The aim is to find the strain along [110] under uniaxial stress that gives BP (zinc blende) an isotopically pure lattice thermal conductivity at 300 K of 513.1 W/(m K), within 2.0 W/(m K). This is worked out with a series of calculations using PET-MAD-S 1.6 in UPET. The choice is limited to the settings that can actually be calculated, namely -1.5, -1, -0.5 and 0 %.

We start at −1 % and get 532.5 W/(m K). That lies above the target. To see which way to go, a second run is made at 0 %, and it gives 513.8 W/(m K). That is within the tolerance, so the search ends here after two runs.